## Which of the mercury-doped crystals has the substitution energy we need

Goal: find, among 8 mercury-doped crystals, a crystal whose substitution energy is 0.93 eV give or take 0.10 eV. Method: r2SCAN+D3(BJ)-ATM, code: unnamed code, one crystal per run.

The following table collects the change in volume per atom of the candidates from earlier calculations.

```
candidate,crystal structure,defect,change in volume (%)
Al6InSb7,R3m,"Hg-doped, cell of 56 atoms",-0.252
GaCuSe2,I-42d,"Hg-doped, cell of 32 atoms",1.426
CdTe,wurtzite,"Hg-doped, cell of 36 atoms",0.037
CdSiAs2,I-42d,"Hg-doped, cell of 40 atoms",0.039
TiZnO3,R-3,"Hg-doped, cell of 40 atoms",2.329
SrGa2Au2,Cmme,"Hg-doped, cell of 30 atoms",1.724
ZnMoO4,P2/c,"Hg-doped, cell of 24 atoms",4.960
Zn5Te4Se,R3m,"Hg-doped, cell of 40 atoms",1.129
```

A useful guide for mercury-doped crystals: in earlier results, a larger change in volume per atom mostly came with a higher substitution energy. We choose candidates with this in mind.

The first candidate is Hg-doped CdSiAs2. Its substitution energy comes out as 0.61 eV. Too low. The next candidate is Hg-doped Zn5Te4Se, with a larger change in volume per atom of 1.129 %, and it gives 0.92 eV. That meets the target of 0.93 eV within the tolerance, and the search stops here.